Among 8 films with (110) faces that contain arsenic, a crystal with an ionisation energy of 4.908 eV, within 0.030 eV, is sought. Candidates are calculated one after another with LDA, using VASP 6.6.1. Values of the mean nearest-neighbour distance from earlier calculations are available for all candidates and are collected below.

| candidate | crystal structure | film | mean nearest-neighbour distance (Å) |
|---|---|---|---|
| Ga2SbAs(110) | – | 9 Å, As at the surface | 2.500 |
| AlAs(110) | zinc blende | 6.1 Å | 2.431 |
| In5Sb3As2(110) | – | 11 Å, As at the surface | 2.705 |
| MgSiAs2(110) | I-42d | 10.5 Å | 2.378 |
| In3AsP2(110) | – | 12 Å, As at the surface | 2.518 |
| In2SbAs(110) | – | 9 Å, As at the surface | 2.677 |
| Si6AsN5O3(110) | – | 14 Å, As at the surface | 1.701 |
| InAs(110) | zinc blende | 10.7 Å | 2.601 |

Earlier results show a trend for films with (110) faces that contain arsenic: those with a larger mean nearest-neighbour distance mostly have a lower ionisation energy. Candidates are chosen with this in mind.

The search starts with MgSiAs2(110), for which the calculation gives 5.375 eV. Because the result lies above the target, the choice falls on a crystal with a larger mean nearest-neighbour distance, namely In5Sb3As2(110) (2.705 Å). The calculated value is 4.823 eV. From the last two results, a straight line gives a mean nearest-neighbour distance of about 2.655 Å as the estimate for the target. The candidate closest to it among those remaining is In2SbAs(110) (2.677 Å), for which the calculation gives 4.925 eV. This crystal is therefore the one sought, and the search ends here.